At which biaxial strain in the (0001) plane does the mean nearest-neighbour distance of ScZnAlO4 (R3m) equal 1.9347 Å, within 0.0010 Å? PET-OMat-S calculations in UPET 0.3.1 are used to answer this. Runs are available at -3.6, -2.4, -1.2 and 0 % and at no intermediate or further settings.

A first run at −3.6 % results in 1.9312 Å. Because stretching a crystal usually moves its atoms apart, a value that is too low indicates which side to search. The next setting was −1.2 %, and the result was 1.9423 Å. From the last two runs, a linear estimate gives roughly −2.8 %. The next run is therefore at −2.4 %, the nearest possible setting, and gives 1.9370 Å. No available setting meets the target. The neighbouring settings −3.6 % and −2.4 % give results on either side of 1.9347 Å, both outside the tolerance. −2.4 % comes closest with 1.9370 Å, and linear interpolation places the target at about −2.9 %.